We searched 10 crystals that contain phosphorus for one with a volume per atom of 31.003 Å³ (within 0.700 Å³). Candidates were calculated one after another with LDA in VASP. The candidates and their already known mean atomic masses were as follows.

| candidate | mean atomic mass (u) |
|---|---|
| AlIn5Sb5P (Cm) | 103.40 |
| B4Sb2AsP (R3m) | 49.08 |
| Al2In8Sb3AsP6 (Pm) | 79.93 |
| In5SbAs2P2 (Imm2) | 90.77 |
| CoP (rock salt) | 44.95 |
| NbPF (P-6m2) | 47.63 |
| K5AuBiP (P6_3mc) | 79.05 |
| Ga2AsP (R3m) | 61.34 |
| GaP (NiAs type) | 50.35 |
| Ga4PN3 (P-43m) | 43.99 |

Earlier results for crystals that contain phosphorus showed that those with a higher mean atomic mass mostly have a larger volume per atom. This guided the choice of candidates.

We started with In5SbAs2P2, which gave 27.521 Å³.

Since the result was too low, we chose AlIn5Sb5P, with a higher mean atomic mass (103.40 u). Its result was 31.237 Å³.

This crystal met 31.003 Å³, which ended the search after two runs.